The search covers 12 crystals of space group Cm and stops at one whose longitudinal speed of sound is 3.58 km/s, within 0.08 km/s. Calculations use MACE-MPA-0 in MACE, one candidate per run.

Earlier calculations give the mean nearest-neighbour distance of each candidate, listed below.

| candidate | mean nearest-neighbour distance (Å) |
|---|---|
| YSc3Ga2N6 | 2.0329 |
| Si3Sn2C | 2.1606 |
| MgInAgSe3 | 2.6008 |
| YGa5N6 | 1.9716 |
| Sc2SiSnO7 | 1.8345 |
| Ta5NbC3 | 2.1854 |
| HfGe2SnO8 | 1.9404 |
| Ta3W3C5 | 2.0977 |
| Mg2Zn3CdO6 | 2.0064 |
| Si2GeSnC | 2.0919 |
| Lu2TiNbO7 | 1.9596 |
| Ti3NbO8 | 1.8946 |

The choice of candidate follows a trend from earlier results for crystals of space group Cm: where the mean nearest-neighbour distance is larger, the longitudinal speed of sound is mostly lower.

First calculated is YSc3Ga2N6. Its longitudinal speed of sound comes out as 6.18 km/s.

With the value too high, MgInAgSe3 follows, with a larger mean nearest-neighbour distance of 2.6008 Å. It yields 3.54 km/s.

The result is close enough to the target, and the search stops at this crystal.